# Locating the pressure at which Rb (bcc) attains a target density

This study identifies, by calculation, the pressure required for the density of Rb (bcc) to equal 2.9 g/cm³ within 0.1 g/cm³. All runs use PBEsol as implemented in ABINIT. The search is restricted to the discrete settings 0, 1.5, 3, 4.5 and 6 GPa.

A first run is performed at 0 GPa and gives 1.6 g/cm³. The result to date is too low. It is established that pressure raises the density, so the search continues with 1.5 GPa, for which a value of 2.2 g/cm³ is obtained. A linear estimate based on the last two runs places the target near 3.2 GPa. The closest setting available is 3 GPa, which yields 2.6 g/cm³. From a linear estimate through the last two points, the target should lie at roughly 4.1 GPa. At 4.5 GPa, the closest available setting, we obtain 2.9 g/cm³. The target is reproduced within the tolerance, and the search terminates at this point.